## Which of the crystals of space group R3m that contain phosphorus has the wanted volume per atom

This entry searches 12 crystals of space group R3m that contain phosphorus for one whose volume per atom is 25.94 Å³ to within 0.60 Å³. Candidates are calculated one after another with PBEsol, using VASP 6.6.1.

For each candidate, the table gives the mean atomic mass, which is known in advance.

```
candidate	mean atomic mass (u)
Al2Ga3Bi2P3	77
Ga3InSb2P2	79
Ga4SbAsP4	60
Al4SbAs2P	51
MgSnAsP	62
Al8As4P3N	39
BaSnPCl	81
B5As4P	38
MgHgPBr	84
Ga7Sb4P3	76
AlIn3P4	62
GaFeP2O6	28
```

Among crystals of space group R3m that contain phosphorus, a higher mean atomic mass has generally gone together with a larger volume per atom in earlier results, which helps to decide which candidate to try.

The crystal Ga4SbAsP4 comes first, and its volume per atom turns out to be 22.29 Å³. The value is too low, which points to a higher mean atomic mass. The next choice, Ga7Sb4P3 at 76 u, yields 24.80 Å³. Following a straight line through the last two results, the target should lie at a mean atomic mass of about 83 u. The nearest candidate still available is MgHgPBr, with 84 u, and it gives 28.20 Å³. A straight line through the last two results puts the target at a mean atomic mass of about 79 u. Of the candidates left, Ga3InSb2P2 comes nearest, at 79 u, and gives 25.59 Å³. The result lies within the allowed deviation from the target, and this crystal ends the search.